Among 10 films that contain zinc, which one has an electron affinity of 3.4 eV, within 0.1 eV? I find out with LDA calculations in CP2K, one crystal at a time. I took crystal structures that had already been relaxed with PBEsol.

The table below lists the band gap of each candidate, taken from earlier calculations.

\begin{tabular}{lrrr}
\hline
candidate & crystal structure & film & band gap (eV) \\
\hline
Zn2HgTe3(11-20) & P3m1 & 4.4 Å & 1.988 \\
Zn3CdO4(11-20) & P3m1 & 4.9 Å & 1.309 \\
ZnCd3Se4(11-20) & P3m1 & 10.5 Å & 1.384 \\
MgZn2O3(110) & – & 9 Å, Mg at the surface & 0.680 \\
Zn2GaPN4(100) & I-4 & 4.5 Å & 0.719 \\
Zn3Cd2Se2S3(11-20) & R3m & 8.0 Å & 1.915 \\
MgZn3O4(010) & Cm & 4.9 Å & 1.829 \\
MnZnSe2(11-20) & P3m1 & 6.1 Å & 0.422 \\
Mg2ZnO3(001) & I4/mmm & 12.7 Å & 2.056 \\
Zn4CdSe5(11-20) & R3m & 8.1 Å & 1.682 \\
\hline
\end{tabular}

I choose the candidates using a trend from earlier results: among films that contain zinc, the electron affinity is mostly smaller where the band gap is larger.

The first candidate is ZnCd3Se4(11-20), and its electron affinity comes out as 4.4 eV. Since the value is too high, I move to Mg2ZnO3(001), whose band gap is larger at 2.056 eV. The result is 2.6 eV. The last two results, joined by a straight line, point to a band gap of about 1.757 eV. I pick MgZn3O4(010), the nearest remaining candidate with 1.829 eV, which gives 4.3 eV. By a straight line through the two latest results, the target should lie at a band gap near 1.949 eV. The remaining crystal closest to this is Zn3Cd2Se2S3(11-20) (1.915 eV). Its result is 4.2 eV. I need a lower value, so I go to a crystal with a larger band gap. For Zn2HgTe3(11-20), with 1.988 eV, I get 3.4 eV. So this crystal is the one I wanted, and I stop here.